Searching over share of Se replaced by S for a target volume per atom in Bi2TeSe2 (R-3m)

For Bi2TeSe2 (R-3m), we look for the share of Se replaced by S that gives a volume per atom of 29.1 Å³ (within 0.1 Å³). Calculations with SevenNet-l3i5+D3(BJ) in SevenNet 0.13.0 will tell us. Our choice is limited to 0, 25, 50, 75 and 100 %. Any other setting is outside what we can compute.

Run one, at 75 %, gives 28.7 Å³.

The result lies below the target. One run gives no direction, so we test 50 %. That gives 29.1 Å³.

This is close enough to the target of 29.1 Å³. We stop here.